Using rev-vdW-DF2 in Quantum ESPRESSO, we looked for the strain along [11-20] under uniaxial stress at which the transverse strain of GeSiC2 (P-6m2) equals -0.10 % to within 0.02 %. Only the settings -1, -0.5, +0.5 and +1 % are available for runs, so the search is limited to these.

A first run at +1 % comes out at -0.23 %.

Our current value is too low. Physics points the way here: a crystal that is stretched in one direction usually shrinks across it. Following that, we moved to +0.5 % and obtained -0.11 %. This meets the tolerance, and the search is finished.